Runs with PBEsol in GPAW are used to find the biaxial strain in the (001) plane that brings the in-plane stress of AlMo4S8 (F-43m) to −2.78 GPa, within 0.20 GPa. Calculations are available only at -1.5, -0.75, +0.75 and +1.5 %.

At +0.75 %, the first run gives 1.19 GPa. So far the result is too high, and more stretching needs more tensile stress. The search therefore continues with −1.5 %, giving −2.72 GPa. The result is within the tolerance, and no further run is needed.